To answer at which strain along [100] under uniaxial stress the minimum direct gap of Si3Ge5Sn2 (C2) reaches 1.01 eV within 0.01 eV, runs with GLLB-SC in GPAW are carried out. Prior to the calculations reported here, each structure was relaxed with PBEsol. Only the settings -3, -2, -1 and 0 % were available for the runs.

With 0 % as the first setting, the result is 1.20 eV.

A value that is too high at an end of the range leaves just one direction to go. So the search moves to -1 %. This run gives 1.11 eV.

From a straight line through the last two points, about -2.1 % should reach the target. Running at the nearest setting, -2 %, gives 1.02 eV.

With this value inside the tolerance, the search is complete after three runs.